Using SCAN in VASP 6.6.1, I calculate the volume per atom of 12 crystals of two elements one at a time until one reaches 14.5 Å³ within 0.4 Å³.

For every candidate, the mean atomic mass is known in advance and given below.

<table>
<tr><th>candidate</th><th>mean atomic mass (u)</th></tr>
<tr><td>HfO2 (Pca2_1)</td><td>70.2</td></tr>
<tr><td>Ag3Sn (Fm-3m)</td><td>110.6</td></tr>
<tr><td>ZnO (zinc blende)</td><td>40.7</td></tr>
<tr><td>TiAu4 (I4/m)</td><td>167.1</td></tr>
<tr><td>Mg3Cd (P6_3/mmc)</td><td>46.3</td></tr>
<tr><td>OsSe2 (Pa-3)</td><td>116.1</td></tr>
<tr><td>Nb2Mo3 (C2/m)</td><td>94.7</td></tr>
<tr><td>TiPd (CsCl type)</td><td>77.1</td></tr>
<tr><td>TiAu (P4/nmm)</td><td>122.4</td></tr>
<tr><td>SrTl (CsCl type)</td><td>146.0</td></tr>
<tr><td>TaN (rock salt)</td><td>97.5</td></tr>
<tr><td>SiO2 (fluorite)</td><td>20.0</td></tr>
</table>

In earlier results for crystals of two elements, the volume per atom was mostly larger when the mean atomic mass was higher. This guides the search. I start with SrTl, which gives 32.7 Å³. The result is above the target. Next is SiO2, with a lower mean atomic mass of 20.0 u, which gives 7.7 Å³. Drawing a straight line through the last two points, I expect the target near a mean atomic mass of 54.3 u. I take Mg3Cd, at 46.3 u the nearest one left, and get 20.9 Å³. A straight line through the last two results puts the target at a mean atomic mass of about 33.5 u. Of the candidates left, ZnO comes nearest, with 40.7 u, and it gives 11.8 Å³. No untried candidate has a mean atomic mass in the window from 40.7 u to 46.3 u, which is where the results and the search rule point. I therefore end the search after four runs. The nearest value came from ZnO: 11.8 Å³.